We're looking among 14 crystals of three elements for one with a minimum direct gap of 4.4 eV, give or take 0.2 eV. Each candidate is calculated with HSEsol in VASP, one after the other. The structures weren't relaxed again. They had been relaxed with PBE before. The mean atomic mass of every candidate is known in advance, so here it is.

| candidate | structure | mean atomic mass (u) |
|---|---|---|
| WMoO6 | P4mm | 46.97 |
| TiNiSi | half-Heusler | 44.88 |
| MgCd4Te5 | Imm2 | 111.19 |
| PbZrO3 | Amm2 | 69.28 |
| Zn4Te3Se | P3m1 | 90.41 |
| InAg7O4 | P2/m | 77.83 |
| ZrTi3O8 | C222 | 30.23 |
| Si2Ge3Sn7 | P3m1 | 92.09 |
| HfSi2O6 | C222 | 36.74 |
| ZnCdO2 | P-4m2 | 52.45 |
| Hf2N2O | Cc | 80.20 |
| HfGe5N8 | Pm | 46.69 |
| NaInO2 | R-3m | 42.45 |
| ZrGe2O6 | C222 | 36.94 |

The choice is guided by earlier results for crystals of three elements, in which a higher mean atomic mass mostly came with a smaller minimum direct gap.

Let's begin with Si2Ge3Sn7. Its minimum direct gap is 0.2 eV.

The value is below the target, so we move to HfSi2O6, with its lower mean atomic mass of 36.74 u. It gives 6.8 eV.

A linear estimate from the last two results points to a mean atomic mass of roughly 56.87 u. So we take ZnCdO2, whose mean atomic mass is 52.45 u, and get 1.3 eV.

Using a straight line through the two latest results, we'd want a mean atomic mass of about 43.60 u. Among those left, NaInO2 is nearest at 42.45 u, and its result is 2.2 eV.

The result is below the target, so we pick a crystal with a lower mean atomic mass, namely ZrGe2O6 at 36.94 u, and get 5.7 eV.

Think of it as an interval on the number line, from 36.94 u to 42.45 u. That's where the mean atomic mass ought to be, given the results and the rule behind the search. Every untried candidate lies outside it. The nearest point we actually reached is ZrGe2O6, at 5.7 eV, so the search ends there.